Screening crystals that contain zirconium for a target minimum direct gap

Which of 9 crystals that contain zirconium reaches a minimum direct gap of 3.079 eV, within 0.100 eV? We compute candidates one by one using PBE in Quantum ESPRESSO 7.5. The table lists the mean nearest-neighbour distance of every candidate, taken from earlier calculations.

| candidate | structure | mean nearest-neighbour distance (Å) |
|---|---|---|
| ZrSO | P2_13 | 2.2599 |
| ZrTi3O8 | Amm2 | 1.8980 |
| ZrHfTi2O8 | C222 | 1.9978 |
| Zr2TiPb3O9 | Cm | 2.0774 |
| Zr3N4 | Fd-3m | 2.1399 |
| BaZrSi3O9 | P-6c2 | 1.7509 |
| La2ZrS2N2 | P-6m2 | 2.5160 |
| ZrCoSb | half-Heusler | 2.6390 |
| ZrTiS4 | P2_1/m | 2.4919 |

Earlier results for crystals that contain zirconium show that those with a larger mean nearest-neighbour distance mostly have a smaller minimum direct gap. This guides the choice of candidates.

The calculation for ZrTiS4, our first pick, gives 0.625 eV.

We need a higher value and turn to ZrHfTi2O8, with a smaller mean nearest-neighbour distance of 1.9978 Å. It returns 2.229 eV.

The result lies below the target. Next is BaZrSi3O9, whose mean nearest-neighbour distance is smaller (1.7509 Å), and it yields 4.814 eV.

Linear estimate: a mean nearest-neighbour distance of about 1.9166 Å. Nearest remaining candidate: ZrTi3O8 (1.8980 Å). Result: 3.056 eV.

This is the crystal we want, and the search ends.